The task is to find, among 11 crystals that contain tin, a crystal whose bulk modulus is 58.38 GPa. A deviation of 1.00 GPa is allowed. The calculations use LDA in CP2K 2026.2, one crystal after another. The table lists the formation energy for each candidate. These values come from earlier calculations.

| candidate | formation energy (eV/atom) |
|---|---|
| Sn4Se3S5 (P3m1) | -0.419 |
| GeSn (zinc blende) | 0.044 |
| GeSn2TeSe3 (Cm) | -0.220 |
| Sn3PbTeSe2S (Pmmm) | -0.392 |
| Si4Ge6SnPb (Pmm2) | 0.081 |
| GeSn2Te4 (C2/m) | -0.114 |
| Si3GeSn2 (Imm2) | 0.114 |
| Ge2SnTe3 (P3m1) | -0.119 |
| Si2Ge3Sn (Imm2) | 0.049 |
| Ni2Sn (P6_3/mmc) | -0.089 |
| Si6GeSn5 (Cm) | 0.214 |

For crystals that contain tin, earlier results link the two properties: a higher formation energy mostly comes with a higher bulk modulus. This tells us which candidate to try.

The first candidate is Si3GeSn2. Its bulk modulus comes out as 71.11 GPa.

We are too high. A crystal with a lower formation energy should help. Si2Ge3Sn has 0.049 eV/atom and gives 74.68 GPa.

For Si2Ge3Sn the value moved the wrong way. The rule of thumb fails here. The formation energy alone does not decide the result. We continue. We are too high. A crystal with a lower formation energy should help. Ni2Sn has -0.089 eV/atom and gives 188.16 GPa.

The value for Ni2Sn went away from the target. The formation energy is clearly not the only factor. The search continues. We are too high. A crystal with a lower formation energy should help. Sn4Se3S5 has -0.419 eV/atom and gives 39.41 GPa.

The last two results define a straight line. On it, the target falls at a formation energy of about -0.377 eV/atom. Sn3PbTeSe2S comes closest, with -0.392 eV/atom, and gives 58.17 GPa.

This crystal is the one we were looking for.